Determination of the biaxial strain in the (100) plane that yields a prescribed volume per atom in Co5Ir3 (Fmm2)

Calculations with SevenNet-0 in SevenNet are used to find the biaxial strain in the (100) plane for which Co5Ir3 (Fmm2) attains a volume per atom of 11.899 Å³, to within 0.020 Å³. The settings considered here are restricted to -3.6, -2.4, -1.2 and 0 %.

Starting at 0 %, the calculation gives 12.233 Å³. It is known that stretching a crystal usually gives it more volume. With the current value too high, the calculation was therefore repeated at -1.2 %, which yielded 12.099 Å³. The last step went in the right direction but not far enough, so -2.4 % is tried next. It gives 11.981 Å³. A linear estimate from the last two runs places the target near -3.2 %. The closest setting available is -3.6 %, and it yields 11.893 Å³. The target is thus reached within the tolerance, and the search was completed after four runs.